The question is which of 9 crystals that contain tellurium has a shear modulus of 10.6 GPa, within 0.1 GPa. We calculate the shear modulus for one candidate at a time, with r2SCAN+D4 in the unnamed code.

The table below lists the mean nearest-neighbour distance of each candidate, known from earlier calculations.

```
candidate    structure  mean nearest-neighbour distance (Å)
Bi2Te2Se          R-3m                                3.055
CdTe       zinc blende                                2.827
AlGaTeSe          P3m1                                2.522
Ga4TeSe2S         P3m1                                2.452
Al2TeSe          P-6m2                                2.547
Bi2Te2S           R-3m                                3.019
Al4TeSe2S         P3m1                                2.469
Ga2TeSe          P-6m2                                2.497
Cs6TeSF2         Fm-3m                                3.102
```

The choice is guided by earlier results for crystals that contain tellurium. In those, crystals with a larger mean nearest-neighbour distance mostly show a lower shear modulus.

Run 1: Bi2Te2S, which gives 17.5 GPa.

The value exceeds the target. A candidate with a larger mean nearest-neighbour distance is Cs6TeSF2 (3.102 Å), and its result is 10.6 GPa.

This value matches the target of 10.6 GPa, so the crystal is the one sought, and we stop here.